From 13 crystals of space group I4/mmm, a crystal is to be identified whose density is 5.765 g/cm³, within 0.300 g/cm³. The density is obtained one candidate at a time from MACE-MPA-0 calculations in MACE 0.3.16. Already known for all candidates is the mean atomic mass, listed in the table below.

| candidate | mean atomic mass (u) |
|---|---|
| Ti2Pb3O7 | 69.1 |
| BaBe2P2 | 43.5 |
| K2Na2Cl2O | 30.2 |
| Cd4Bi2O | 126.2 |
| BaBe2As2 | 61.0 |
| CoNi4Si10 | 38.3 |
| FeCo2Ni2 | 58.2 |
| HoIr2Sn2 | 157.4 |
| Al3InN4 | 31.5 |
| Ge4SnSe5 | 80.4 |
| AlPd8 | 97.6 |
| BaBe2Sb2 | 79.8 |
| Zr4GeO10 | 39.8 |

Since earlier results for crystals of space group I4/mmm show that a higher mean atomic mass mostly accompanies a higher density, this relation serves as a guide in choosing among the candidates. The first candidate is Cd4Bi2O, whose density comes out as 8.680 g/cm³. The value is too high. Taking Ge4SnSe5 next, whose mean atomic mass is 80.4 u and thus lower, gives 5.627 g/cm³. This lies within the tolerance, and the crystal is accordingly the one sought.